Finding the pressure that gives Ge2TeSe (R-3m) a chosen density

For Ge2TeSe (R-3m), the question is which pressure gives a density of 5.98 g/cm³ within 0.01 g/cm³. It is answered with PBE calculations, run in VASP. The choice is limited to 0, 0.5, 1 and 1.5 GPa, since these are the only settings at which runs can be made.

The result of the first run, at 0 GPa, is 5.87 g/cm³.

Here the value is too low, and pressure raises the density. This points to 0.5 GPa as the next setting, which yields 5.93 g/cm³.

A linear estimate from the last two results places the target near 0.92 GPa, so the next run is at 1 GPa, the closest setting. It gives 5.98 g/cm³.

The target, 5.98 g/cm³, is reached within the tolerance, so the search ends.